# Which biaxial strain in the (001) plane gives the wanted band gap for Mg2SiSnN4 (C2)

The band gap of Mg2SiSnN4 (C2) should come to 3.96 eV, within 0.02 eV. I search over the biaxial strain in the (001) plane, with PBE0@PBE in GPAW. Before computing the values, I relaxed the structures with r2SCAN. My choice is limited to 0, +1.2, +2.4 and +3.6 %.

I start at 0 %. It gives 4.12 eV. Since the first run sat at an extreme setting and gave too high a value, only one direction is left to search. The next run used +2.4 %. It gave 3.81 eV. From a straight line through the last two runs: about +1.2 %. Next run at +1.2 %, the closest I can use. Result: 3.96 eV. That is within the tolerance, so I stop here.